# A set effective electron mass sought among single layers

Calculations with r2SCAN in VASP were run on 8 single layers, one at a time, to find one whose effective electron mass reached 0.365 mₑ within 0.030 mₑ.

Earlier calculations had given the minimum direct gap for every candidate. These values are listed below.

```
candidate    minimum direct gap (eV)
CsF                             5.34
Bi2Se3                          1.56
Sc3BiTe3Se3                     1.52
PbSb2Te4                        1.22
ScBi2SbTe6                      1.45
MgCl2                           7.06
Hf2SeS3                         1.40
BiSb5Te7Se2                     0.99
```

Among single layers, a larger minimum direct gap had mostly gone with a larger effective electron mass in earlier results. The search was steered by this.

Started with Sc3BiTe3Se3, which gave 0.863 mₑ. Since the value was too high, the next candidate needed a smaller minimum direct gap. PbSb2Te4, at 1.22 eV, was run and gave 0.110 mₑ. The last result was below the target. Next was ScBi2SbTe6, chosen for its larger minimum direct gap of 1.45 eV, and it gave 0.250 mₑ. Stopped the search after three runs. The results and the search rule placed the minimum direct gap of the wanted crystal between 1.45 eV and 1.52 eV. No remaining candidate had a minimum direct gap in that range. The closest was ScBi2SbTe6, with 0.250 mₑ.